Picking, from films that contain nitrogen, a crystal with a chosen ionisation energy

Suppose an ionisation energy of 4.1 eV is required, within 0.1 eV. Which of 13 films that contain nitrogen provides it? We calculate candidates one at a time, using the unnamed code with PBE.

The mean nearest-neighbour distance of each candidate is known from earlier calculations and is listed in the table below.

```
candidate             crystal structure                    film  mean nearest-neighbour distance (Å)
InBPN(11-20)                       P3m1                   5.1 Å                               1.7463
Sc2AlN3(110)                     I4/mmm                   8.8 Å                               2.0767
TaNO(010)                        P2_1/c                  10.1 Å                               1.9907
AlBPN(11-20)                       P3m1                  11.1 Å                               1.7301
Ga3InN4(010)                         Cm                   6.6 Å                               1.9274
AlGaPN(11-20)                       R3m                   8.7 Å                               1.9540
GaIn3N4(010)                         Cm                   3.5 Å                               1.9643
Sc3GaN4(100)                     I4/mmm                  11.2 Å                               2.1727
Ga5In10As11N4(11-20)                  –  11 Å, N at the surface                               2.3453
YScInN3(11-20)                     P3m1                  10.1 Å                               2.1819
AlGa4InN6(010)                       Cm                  14.7 Å                               1.9318
Sc3Al2N5(100)                      C2/m                  10.4 Å                               2.0381
YGaIn2N4(010)                        Cm                   3.6 Å                               1.9709
```

Among films that contain nitrogen, earlier results show that the ionisation energy is mostly lower where the mean nearest-neighbour distance is larger. This rule guides the search.

To start, we take InBPN(11-20), which gives 4.9 eV. To bring the result down, the search picks a crystal with a larger mean nearest-neighbour distance: Ga3InN4(010) (1.9274 Å). It gives 5.6 eV. For Ga3InN4(010), the outcome runs against the tendency, so mean nearest-neighbour distance does not account for everything. The search goes on. To bring the value down, YScInN3(11-20) is calculated (mean nearest-neighbour distance 2.1819 Å, larger): 3.7 eV. A straight line through the last two results puts the target at a mean nearest-neighbour distance of about 2.1283 Å. Of the remaining candidates, Sc3GaN4(100) (2.1727 Å) comes nearest and gives 3.9 eV. Too low, then. Next is Sc2AlN3(110), whose mean nearest-neighbour distance of 2.0767 Å is smaller, and it yields 3.6 eV. The value for Sc2AlN3(110) went the wrong way, which shows that mean nearest-neighbour distance alone does not decide the outcome. We go on. To bring the value up, the next candidate has a smaller mean nearest-neighbour distance: YGaIn2N4(010) (1.9709 Å). It returns 4.2 eV. Here we have found the crystal in question, and no further run is needed.